V3B2 (P4/mbm): setting the extinction coefficient at 193 nm by biaxial strain in the (001) plane

For V3B2 (P4/mbm), we search for the biaxial strain in the (001) plane that gives an extinction coefficient at 193 nm of 2.286, with a tolerance of 0.020. The calculations use vdW-DF-cx in VASP. The crystal structures had been relaxed with r2SCAN before these calculations. You can pick from -1.6, -0.8, 0, +0.8 and +1.6 %, and no other settings are possible for the runs.

Our starting point is -0.8 %, with a result of 2.631. Too high so far. To see which way the value moves, we try 0 % and get 2.496. Drawing a straight line through the last two results, the target lies near +1.24 %. The nearest available setting, +1.6 %, gives 2.287. The result lies within the tolerance, which completes the search.